**Finding the biaxial strain in the (010) plane that brings Al3InAs2P2 (Pmm2) to a chosen density**

To find where the density of Al3InAs2P2 (Pmm2) comes to 3.728 g/cm³, within 0.010 g/cm³, we vary the biaxial strain in the (010) plane and calculate each setting with GFN1-xTB in tblite. Only the settings -1.5, 0, +1.5 and +3 % are available for calculation.

The search opens at +1.5 % with a result of 3.668 g/cm³.

The value so far is too low. Since stretching a crystal usually lowers its density, the next run moves to 0 %, which gives 3.731 g/cm³.

That meets the target of 3.728 g/cm³ within the tolerance, so no further runs are needed.